Among 11 crystals of three elements, a crystal with a bulk modulus of 149.97 GPa, within 5.00 GPa, was sought by calculating the bulk modulus of one candidate after another with HSE06 in the unnamed code. The table below lists the candidates together with their mean nearest-neighbour distance, taken from earlier calculations.

| candidate | mean nearest-neighbour distance (Å) |
|---|---|
| SrGeO3 (cubic perovskite) | 2.0556 |
| CeSnO4 (R-3m) | 2.2262 |
| Sc2AlN3 (I4/mmm) | 2.0833 |
| BaTiO3 (cubic perovskite) | 2.1532 |
| CdBiO3 (R3) | 2.1605 |
| Y3InN (Pm-3m) | 2.5998 |
| Ti4C3N (Pm-3m) | 2.1387 |
| Si3Sn3N8 (Imm2) | 1.8934 |
| Ge3Sn3N8 (Imm2) | 1.9863 |
| BaSnO3 (cubic perovskite) | 2.2314 |
| LiTaO3 (cubic perovskite) | 2.1240 |

The choice was guided by earlier results for crystals of three elements, in which a larger mean nearest-neighbour distance usually accompanied a lower bulk modulus. For Ge3Sn3N8, the first crystal calculated, the bulk modulus is 217.91 GPa. This is too high, so a crystal with a larger mean nearest-neighbour distance is taken next: CeSnO4, with a mean nearest-neighbour distance of 2.2262 Å. It gives 215.77 GPa. The value being too high, the search turns to Y3InN, which has a larger mean nearest-neighbour distance (2.5998 Å). Its calculated value is 92.33 GPa. Too low a value calls for a smaller mean nearest-neighbour distance, so BaSnO3, with 2.2314 Å, follows and gives 159.78 GPa. The search ended without a match. Taken together, the results and the rule that guided the search place the sought crystal at a mean nearest-neighbour distance between 2.2314 Å and 2.5998 Å, yet none of the remaining candidates falls within that interval. The closest value obtained was that of BaSnO3, at 159.78 GPa.